Calculations with PBEsol in VASP serve to find the biaxial strain in the (001) plane at which the volume per atom of LaPd2P2 (I4/mmm) equals 17.673 Å³ within 0.030 Å³. Runs could be performed at 0, +1.2, +2.4 and +3.6 % and at no other settings.

The first run, at 0 %, gives 17.083 Å³.

Since stretching a crystal usually gives it more volume and the present value is too low, +1.2 % is the natural next setting. It yields 17.275 Å³.

A linear estimate from the last two runs puts the target near +3.7 %. The closest setting available is +3.6 %, which gives 17.664 Å³.

The search thus ends after three runs, the target of 17.673 Å³ being met within the tolerance.

The following table gives all runs in the order of their execution.

| strain (%) | volume per atom (Å³) |
|---|---|
| 0 | 17.083 |
| 1.2 | 17.275 |
| 3.6 | 17.664 |